The question addressed was at which strain along [0001] under uniaxial stress the density of HfTaNbC3 (P3m1) attains 11.78 g/cm³, within 0.01 g/cm³. It was answered by PBE calculations performed with VASP. For this search, computations are limited to the settings -3, -2, -1 and 0 %.

The search was started at 0 %. The result was 11.61 g/cm³. A value that is too low has been obtained up to this point. Since stretching a crystal usually lowers its density, the setting -2 % is selected next, and the result is 11.73 g/cm³. A linear estimate from the two most recent runs gives about -2.8 %. Since -3 % is the nearest available setting, it was used. The result was 11.79 g/cm³. The target of 11.78 g/cm³ is thus met within the tolerance, and the search is ended after three runs.